The strain along a shortest lattice vector under uniaxial stress at which GaIn2Se3 (single layer) attains a chosen effective hole mass

Here the question is at which strain along a shortest lattice vector under uniaxial stress the effective hole mass of GaIn2Se3 (single layer) comes to 2.83 mₑ (within 0.02 mₑ). Calculations with WC in GPAW 26.7.0 provide the answer. Structural relaxation was carried out separately, with PBEsol, ahead of these calculations. Runs are available at -1, -0.5, 0, +0.5 and +1 % and at no other settings.

A first run at 0 % returns 3.01 mₑ.

The result is above the target, but from one run the direction to take is unclear. A run at -1 % gives 3.22 mₑ.

Following a straight line through the two most recent runs, we expect the target around +0.86 %. At +1 %, the nearest available setting, we obtain 2.84 mₑ.

The result falls within the tolerance, so this setting is the one we keep.